## Searching crystals of space group I4/m for a wanted effective hole mass

Using PBEsol in CP2K 2026.2, we calculate the effective hole mass of 8 crystals of space group I4/m one by one until we find an effective hole mass of 0.71 mₑ within 0.02 mₑ.

From earlier calculations we have the following values of band gap for the candidates.

\begin{tabular}{lr}
\hline
candidate & band gap (eV) \\
\hline
Sr2NbSbO6 & 1.305 \\
Ba4CaO5 & 2.054 \\
ZrHfPb2O6 & 2.125 \\
Ca2TaSbO6 & 1.809 \\
Sc4GaN5 & 0.504 \\
Sc4InN5 & 0.919 \\
Sr2NbBiO6 & 2.084 \\
Sr4CaO5 & 3.359 \\
\hline
\end{tabular}

Earlier results for crystals of space group I4/m show that those with a larger band gap mostly have a larger effective hole mass. We use this to decide which candidate to try next.

Our first candidate, Sr2NbSbO6, gives 0.32 mₑ.

The result is below target, so ZrHfPb2O6, with a larger band gap of 2.125 eV, is next. It gives 0.72 mₑ.

So this is the crystal we were looking for.